Which of 11 crystals of two elements has an elastic constant C11 of 173.46 GPa, within 3.00 GPa? Elastic constant C11 is calculated for one candidate at a time with PET-OMat-S+D3(BJ) in UPET.

For each candidate, the volume per atom from earlier calculations is listed below.

| candidate | volume per atom (Å³) |
|---|---|
| GaP (zinc blende) | 20.18 |
| Sc4C3 (R-3m) | 15.68 |
| ZnS (zinc blende) | 19.46 |
| Sb2S3 (R-3m) | 23.86 |
| K2S (antifluorite) | 32.95 |
| Sb2Te3 (R-3m) | 31.93 |
| CdO (zinc blende) | 16.71 |
| CdS (zinc blende) | 25.19 |
| BeTe2 (Pa-3) | 22.12 |
| InTe (R3m) | 35.23 |
| Sb2Se3 (R-3m) | 26.46 |

For crystals of two elements, earlier results indicate that the elastic constant C11 is mostly lower where the volume per atom is larger. Candidates are selected accordingly.

The search starts with InTe, which gives 50.78 GPa. Too low. Next candidate with a smaller volume per atom: CdO (16.71 Å³), result 107.95 GPa. The value is too low. Sc4C3, whose volume per atom is smaller at 15.68 Å³, is calculated next and gives 172.01 GPa. The result matches 173.46 GPa, so this crystal is the one sought. The search ends after three runs.